# Finding the share of As replaced by P that gives Ga5InSb3As3 (Cm) a target lattice parameter b

For Ga5InSb3As3 (Cm), the goal is a lattice parameter b of 4.1609 Å within 0.0040 Å, and WC calculations in SIESTA are used to find the share of As replaced by P that achieves it. Because the runs could be performed only at 0, 33.3, 66.7 and 100 %, the search for the wanted value is restricted to these settings.

Starting at 0 %, the calculation returns 4.2449 Å. With the first run at a limit of the range and its value too high, the search could move in one direction only. It turned next to 33.3 %, and the result was 4.2149 Å.

The straight line through the two latest points crosses the target at about 93 %, and the nearest available setting, 100 %, yields 4.1633 Å. This meets the target of 4.1609 Å within the tolerance, and the search stops.